**Biaxial strain in the (001) plane required for a target mean nearest-neighbour distance in Th2SbN2 (I4/mmm)**

The aim is to find the biaxial strain in the (001) plane at which the mean nearest-neighbour distance of Th2SbN2 (I4/mmm) reaches 2.5963 Å, within 0.0010 Å. This is determined from CHGNet 0.3.0 calculations in the chgnet package. Results can be obtained for -3, -2, -1 and 0 %, and for no setting in between or beyond.

The search begins at 0 %, which gives 2.6031 Å. The last result is too high. Given that stretching a crystal usually moves its atoms apart, the search moves to −1 %. This setting yields 2.5966 Å. The value falls inside the tolerance, which ends the search.